# Step by step: setting the lattice parameter b of Mg3Zn2Be3S8 (C2/m) with the pressure

For Mg3Zn2Be3S8 (C2/m), we want to find the pressure at which the lattice parameter b comes to 3.396 Å, within 0.005 Å. We answer this with calculations using PBE in VASP. It helps to know from the start that runs are possible only at 0, 2, 4 and 8 GPa and at no setting in between.

As a starting point we choose 0 GPa, and the calculation gives 3.476 Å. At this point the result is too high. Here a basic fact helps us: pressure usually shortens the lattice parameters. Following it, we choose 2 GPa for the next run and obtain 3.441 Å. The last two runs define a straight line, and that line reaches the target near 4.6 GPa. The closest setting on offer is 4 GPa. It gives 3.399 Å. That result lies within the tolerance, and we can stop here. The search took three runs.